How the density of ZnSiN2 (P3m1) depends on biaxial strain in the (0001) plane

At what biaxial strain in the (0001) plane does the density of ZnSiN2 (P3m1) come to 4.59 g/cm³, to within 0.01 g/cm³? I looked for it with PET-OMat-S, run in UPET. I can only run it at -1.2, 0, +1.2 and +2.4 %.

The first run, at 0 %, gives 4.68 g/cm³. The current value is too high. The relevant fact here is that stretching a crystal usually lowers its density. Following it, the next setting is +2.4 %. That run gives 4.50 g/cm³. From the last two runs, a linear estimate gives about +1.2 %. The closest available choice is +1.2 %. The result there is 4.59 g/cm³. That is close enough to the target of 4.59 g/cm³, and I stopped there.